This section asks which of 13 crystals of space group P2_13 reaches a volume per atom of 12.036 Å³, to within 0.500 Å³. Candidates are calculated one by one with PET-OMAD-S in UPET 0.3.1. The candidates and their known mean atomic masses are listed below.

```
candidate  mean atomic mass (u)
PtSi                        112
AlCo                         43
PdAsSe                       87
PdSi                         67
BaPtGe                      135
MoGe                         84
RuGe                         87
PtBiSe                      161
Ga2AsP                       61
BaPtP                       121
NiSi                         43
NiBiSe                      116
AlPt                        111
```

Within crystals of space group P2_13, earlier results show a trend. Those whose mean atomic mass is higher mostly have a volume per atom that is larger. This trend guides which candidate is taken next.

The first candidate, NiBiSe, gives 19.365 Å³.

The result is above the target. The next candidate, Ga2AsP, has a lower mean atomic mass of 61 u and gives 19.596 Å³.

Contrary to expectation, Ga2AsP lies further from the target. This shows that the mean atomic mass alone does not decide the outcome. Since the result lies above the target, a crystal with a lower mean atomic mass is taken next: AlCo, at 43 u, which gives 11.713 Å³.

The result meets the target of 12.036 Å³ within the tolerance. This crystal is the one sought, and the search ends after three runs.